The aim is to find the biaxial strain in its plane at which the mean nearest-neighbour distance of AlSe (single layer) reaches 2.4720 Å, within 0.0020 Å. This is determined by calculations with PBEsol in GPAW. The set of admissible settings is restricted to -2, -1, 0, +1 and +2 %.

An initial calculation at 0 % yields 2.4509 Å.

At this stage the result is too low. It is known that stretching a crystal usually moves its atoms apart. The search therefore moves to +2 %, where the calculated value is 2.4721 Å.

This is sufficiently close to 2.4720 Å, and the search concludes at this point.